## Screening crystals that contain phosphorus for a target band gap

The task is to identify, among 15 crystals that contain phosphorus, one with a band gap of 0.816 eV within 0.200 eV. Calculations with PBE in Quantum ESPRESSO 7.5 are carried out for one candidate at a time.

For all candidates the mean atomic mass is available in advance. The values are as follows.

| candidate | structure | mean atomic mass (u) |
|---|---|---|
| Ga6SbPTe4 | C2/m | 90.1 |
| Mg6AsP2Br3 | R32 | 43.5 |
| Li2MgPbP2O8 | P-3 | 31.1 |
| Sc3BePS4 | P-43m | 33.7 |
| AlGa3Au2P6 | Cm | 68.0 |
| K2NaGaP2 | Ibam | 38.8 |
| Ga2In3SbAsP3 | Pm | 77.4 |
| Li6AsPO8 | Pm | 17.2 |
| Ga8P5N3 | I4/mmm | 47.2 |
| Al3GaAs3P | Cm | 50.8 |
| AlIn4As4P | Cm | 81.7 |
| Al2In4AsP5 | Pm | 61.9 |
| Cs4VInP4 | I222 | 82.1 |
| SiGe2P4 | P2_1/m | 42.5 |
| Ga3In3SbAsP4 | Pm | 72.9 |

Earlier results for crystals that contain phosphorus show that those with a higher mean atomic mass mostly have a smaller band gap, and this guides the choice of candidates.

The search started from Ga3In3SbAsP4, for which the calculated band gap is 0.000 eV. The result lies below the target. Accordingly, AlGa3Au2P6 was selected, whose mean atomic mass of 68.0 u is lower. Its calculation yielded 0.000 eV. Since the value falls short of the target, the next candidate was chosen with a lower mean atomic mass. This is Al2In4AsP5, at 61.9 u, and the result was 0.770 eV. Al2In4AsP5 meets the target with 0.770 eV, after three runs.